This section asks which share of Ta replaced by V gives Ta2O5 (C2/c) a lattice parameter a of 11.88 Å, within 0.05 Å, and answers it with r2SCAN calculations in VASP 6.6.1. Calculations can be done at 0, 25, 50, 75 and 100 % and at no other setting.

The search begins at 75 %, with a result of 12.23 Å.

With the value too high and the direction unknown after one run, the next run is at 50 %. It yields 12.38 Å.

The last step went the wrong way, so the next run is at 100 %, on the other side. It gives 11.88 Å.

With this value the target of 11.88 Å is met, and no further run is needed.